Which thickness of a film with (100) faces puts the surface energy of NiPdGe2 (Pmn2_1) at 1.265 J/m², allowing 0.010 J/m² either way? Runs with r2SCAN in the unnamed code provide the answer. The calculations could be run only at 3.5, 5.3, 7 and 8.8 Å.

A first run at 3.5 Å returns 1.151 J/m².

The first result, from an end of the range, was too low. All remaining settings lie on one side of it. The next choice is 7 Å. That run returns 1.359 J/m².

The runs at 3.5 Å and 7 Å bracket the target. A run at 5.3 Å, in between, gives 1.269 J/m².

That is within the tolerance, so the search ends here.